## The pressure that gives GeBiSbS4 (I-4m2) a chosen density

At which pressure does GeBiSbS4 (I-4m2) have a density of 5.432 g/cm³, to within 0.030 g/cm³? We address this with MACE-MPA-0 calculations in MACE 0.3.16. The set of possible settings was limited to 0, 2, 4, 6 and 8 GPa.

At 0 GPa, the calculation yields 5.234 g/cm³.
The value obtained so far is too low. Since pressure raises the density, the search moves to 4 GPa. This run gives 5.566 g/cm³.
A straight line through the last two runs reaches the target at about 2.4 GPa. The nearest available setting is 2 GPa. It gives 5.412 g/cm³.
This value meets the target of 5.432 g/cm³ within the tolerance. The search is complete.

The runs described above are summarised here in the order in which they were performed.

```
pressure (GPa)  density (g/cm³)
0                         5.234
4                         5.566
2                         5.412
```